Among 9 crystals of three elements, I look for one with a minimum direct gap of 3.2 eV, allowing 0.2 eV either way. Each candidate is calculated separately with r2SCAN0 in VASP 6.6.1. The crystal structures used here had already been relaxed with HSE06.

As a guide, here is the known mean atomic mass of each candidate.

| candidate | structure | mean atomic mass (u) |
|---|---|---|
| TiSiO4 | F-43m | 23.3 |
| ZrSiO4 | F-43m | 30.6 |
| KNbO3 | P4mm | 36.0 |
| GaCuS2 | I-42d | 49.3 |
| SrZrN2 | R-3m | 51.7 |
| SrHfO3 | I4/mcm | 62.8 |
| ScGa3N4 | P-43m | 38.8 |
| Mg5CdS6 | C2/m | 35.5 |
| AlAgSe2 | I-42d | 73.2 |

Earlier results for crystals of three elements show that those with a higher mean atomic mass mostly have a smaller minimum direct gap. I use this to guide my choice.

First I calculate TiSiO4, which gives 7.3 eV.

To bring the value down, I go to a crystal with a higher mean atomic mass: SrZrN2 (51.7 u). It gives 2.6 eV.

The linear estimate from the last two results is a mean atomic mass of about 48.1 u. Among the remaining crystals, GaCuS2 with 49.3 u is nearest, and its result is 3.1 eV.

This crystal meets the requirement, so no further candidates need to be checked.